The question is which of 9 crystals of four elements has a minimum direct gap of 0.574 eV, within 0.080 eV. The minimum direct gap is calculated with HSE06 in VASP, one candidate at a time. The crystal structures had been relaxed with PBE+D3(BJ) before these calculations.

The table lists the known mean atomic mass for each candidate.

\begin{tabular}{lrr}
\hline
candidate & structure & mean atomic mass (u) \\
\hline
ZnCdTeSe & Pmm2 & 96.09 \\
Hf2TiSnS8 & P2/m & 65.00 \\
AlGa3B2N6 & P-6m2 & 28.48 \\
MgZnAsI & P3m1 & 72.88 \\
BiAsTeSe2 & R3m & 113.89 \\
ZnHgTeSe & Pmm2 & 118.14 \\
TaNbMo2O11 & R3m & 42.78 \\
KNbSb2O6 & P4mm & 47.15 \\
In6Te3Se2S & Cm & 105.14 \\
\hline
\end{tabular}

The choice is guided by a trend seen in earlier results for crystals of four elements: a higher mean atomic mass mostly goes with a smaller minimum direct gap.

1. For TaNbMo2O11, the first candidate, the calculation gives 3.749 eV.
2. Since the result is above the target, I picked ZnHgTeSe, with a higher mean atomic mass of 118.14 u, and got 0.553 eV.

It falls within the tolerance, so the crystal has been found.